Here we search for the share of Al replaced by Ga that gives Al2InN3 (Cmc2_1) a lattice parameter c of 5.397 Å, within 0.008 Å, using SevenNet-0 in SevenNet. The choice is limited to 0, 25, 50, 75 and 100 %, the only settings at which runs can be made.

The search begins at 50 %, which gives 5.313 Å.

The result lies below the target. A second run at 0 % shows which way to go: it gives 5.236 Å.

Wrong direction. Going to the other side, at 100 %, gives 5.397 Å.

The result is within the tolerance, so no more runs are needed. The search took three runs.

The following table summarises each run in the order of calculation.

\begin{tabular}{lr}
\hline
share replaced (\%) & c (Å) \\
\hline
50 & 5.313 \\
0 & 5.236 \\
100 & 5.397 \\
\hline
\end{tabular}